The question is which pressure gives Ga4Sb3As (Cm) a lattice parameter b of 4.218 Å, within 0.002 Å. It is answered by calculations with r2SCAN, carried out in VASP. Calculations are available only at the following settings: 0, 0.5, 1, 1.5 and 2 GPa.

The first setting tried is 0.5 GPa, and the value there is 4.251 Å.
Because pressure usually shortens the lattice parameters, a value that is too high points the search towards 1.5 GPa, where the result is 4.228 Å.
A linear estimate based on the last two runs gives about 1.93 GPa. Taking the nearest available setting, 2 GPa, the result is 4.217 Å.
The result agrees with the target of 4.218 Å within the tolerance, so the search stops here.